Here I look among 11 crystals that contain manganese for one with a Debye temperature of 462.84 K within 20.00 K, calculating each candidate in turn with SevenNet-l3i5 in SevenNet.

The table below shows the mean nearest-neighbour distance for every candidate, taken from earlier calculations.

| candidate | structure | mean nearest-neighbour distance (Å) |
|---|---|---|
| Ca2TiMnO6 | Fm-3m | 2.062 |
| ScZrVMn | Pmmm | 2.808 |
| CaMnTe2 | C2/m | 3.026 |
| MnPd9Pt2 | P-3m1 | 2.780 |
| Mn5B2 | C2/c | 2.076 |
| MnFeNi2 | P-6m2 | 2.443 |
| Ti2MnIr | P4/mmm | 2.645 |
| SrMnWO6 | P312 | 2.002 |
| TiV3Mn4B4 | Amm2 | 2.153 |
| Mn8Ru4SiGe3 | P-43m | 2.526 |
| MnAlSn | P4/nmm | 2.621 |

I choose using a trend from earlier results for crystals that contain manganese: where the mean nearest-neighbour distance is larger, the Debye temperature is mostly lower. First I calculate TiV3Mn4B4: 664.75 K. To bring the value down I need a larger mean nearest-neighbour distance, so I calculate MnAlSn (2.621 Å) and find 322.24 K. A straight line through the last two results puts the target at a mean nearest-neighbour distance of about 2.429 Å. Of the crystals left, MnFeNi2 comes nearest (2.443 Å), and it gives 469.69 K. MnFeNi2 gives 469.69 K, which lies within the tolerance. So the answer is MnFeNi2, found in three runs.